### Which biaxial strain in the (010) plane gives Ta2O5 (Cmmm) the wanted band gap

The task was to set the biaxial strain in the (010) plane so that Ta2O5 (Cmmm) had a band gap of 2.15 eV, within 0.01 eV. Calculations with LDA in VASP answered it. Runs were possible only at -1.5, -1, -0.5 and 0 %.

The search began at 0 %, which gave 2.07 eV. The first run had used the setting at one end of the range. Its result was too low. Only settings on one side were left. The next was -1 %. It gave 2.15 eV. The target was 2.15 eV, and this result fell within the tolerance. The search ended.